# Searching crystals that contain carbon for a given effective hole mass

This search runs through 11 crystals that contain carbon one by one. It stops at an effective hole mass of 0.543 mₑ, within 0.020 mₑ. All calculations use HSE06 in the unnamed plane-wave code. The table lists the band gap for each candidate. The values come from earlier calculations.

\begin{tabular}{lrr}
\hline
candidate & structure & band gap (eV) \\
\hline
MgZn3C4N8 & R-3m & 3.397 \\
Ga4C3 & R-3m & 1.100 \\
CuCSN & R3m & 3.526 \\
MgBeC & half-Heusler & 1.664 \\
YGaCO & P6\_3mc & 2.492 \\
Mg3ZnC4N8 & R-3m & 3.905 \\
Mg3BeC2 & Pn-3m & 1.394 \\
GeC & zinc blende & 2.384 \\
Be2C & antifluorite & 1.918 \\
YScCO & P6\_3mc & 2.163 \\
MgBe7C4 & P-43m & 1.719 \\
\hline
\end{tabular}

The choice is guided by earlier results for crystals that contain carbon. There, a larger band gap usually means a larger effective hole mass.

1. Candidate one is GeC. Result: 0.330 mₑ.
2. That is too low. The next candidate has a larger band gap: MgZn3C4N8, at 3.397 eV. It gives 0.682 mₑ.
3. The result exceeds the target. So the search moves to a smaller band gap, picking YGaCO (2.492 eV). The result is 0.459 mₑ.

The search is complete, with three runs made in total. It did not find the wanted crystal. Its band gap should be between 2.492 eV and 3.397 eV, judging by the results and the search rule. The untried candidates all lie outside that range. YGaCO's result of 0.459 mₑ was the closest.